**Which biaxial strain in the (001) plane gives Mg3Zn2O5 (C2/m) the wanted density**

To find the biaxial strain in the (001) plane at which Mg3Zn2O5 (C2/m) has a density of 4.880 g/cm³ (within 0.009 g/cm³), I ran PBE calculations in VASP. Only -1.6, -0.8, 0, +0.8 and +1.6 % are available as settings for the runs.

Starting at +1.6 %, the result is 4.697 g/cm³.

So far the value is too low. The next setting follows from the fact that stretching a crystal usually lowers its density, which points to +0.8 %. Its result is 4.744 g/cm³.

Linearly, the last two runs point to about −1.51 %. The nearest setting is −1.6 %, and the calculation there gives 4.886 g/cm³.

This is close enough to 4.880 g/cm³, and the search ends after three runs.